In-plane stress of CdAs2O6 (P-31m) as a function of biaxial strain in the (0001) plane

At which biaxial strain in the (0001) plane does the in-plane stress of CdAs2O6 (P-31m) come to 3.1 GPa, within 0.7 GPa? Calculations with PET-MAD-S 1.6+D3(BJ) in UPET 0.3.1 give the answer. Keep in mind that runs exist for -1.5, -0.75, +0.75 and +1.5 % only.

At +1.5 %, the first run gives 6.2 GPa.

At this point the result is too high. It is known that more stretching needs more tensile stress. The search therefore continues with -0.75 %, and the value becomes -3.3 GPa.

A linear estimate from the last two runs puts the target near +0.77 %. We use the closest available setting, +0.75 %, and get 3.2 GPa.

Since this is within the tolerance, the search is complete.